We want the strain along [0001] under uniaxial stress at which Ti2GeC (P6_3/mmc) has a uniaxial stress of 1.81 GPa, give or take 0.30 GPa. The runs below use MACE-MPA-0 in MACE. For this one, runs can be done at -1.5, -0.75, +0.75 and +1.5 % and nowhere in between.

At +1.5 % the result is 2.71 GPa.

At this point the result is too high. The physics helps here: more stretching needs more tensile stress. So -0.75 % is the sensible next step, and it returns -1.21 GPa.

From the last two results, a straight line hits the target at roughly +0.98 %. The nearest setting, +0.75 %, gives 1.26 GPa.

This is a case where the available settings are simply too coarse. The results for the neighbours +0.75 % and +1.5 % bracket 1.81 GPa, but neither is within tolerance. The nearest is +0.75 %, at 1.26 GPa. A straight-line interpolation between the two suggests about +1.03 %.